The task was to identify which of 10 crystals of the CdI2 type has a minimum optical phonon frequency of 159 cm⁻¹ within 3 cm⁻¹. The minimum optical phonon frequency was computed successively for individual candidates with HSE06 in the unnamed code. The following table gives the mean nearest-neighbour distance of the candidates, taken from earlier calculations.

```
candidate  mean nearest-neighbour distance (Å)
Hf2N                                    2.2586
Cu2Ir                                   2.5788
Cu2Rh                                   2.5729
BaSi2                                   2.7302
BaPb2                                   3.2413
BaSn2                                   3.1316
Zr2N                                    2.2662
Mo2C                                    2.0948
BaGe2                                   2.8452
Cu2Ru                                   2.5799
```

The choice of candidates was guided by earlier results for crystals of the CdI2 type, in which a larger mean nearest-neighbour distance mostly goes with a lower minimum optical phonon frequency. The first candidate, Mo2C, gives a minimum optical phonon frequency of 203 cm⁻¹. With the value above the target, the search moved to Cu2Rh, a crystal with a larger mean nearest-neighbour distance (2.5729 Å), which gives 97 cm⁻¹. Fitting a straight line to the last two points, the target corresponds to a mean nearest-neighbour distance near 2.2933 Å. Zr2N, at 2.2662 Å, is the nearest candidate left and yields 159 cm⁻¹. This crystal thus satisfies the target of 159 cm⁻¹ within the tolerance and is the one sought.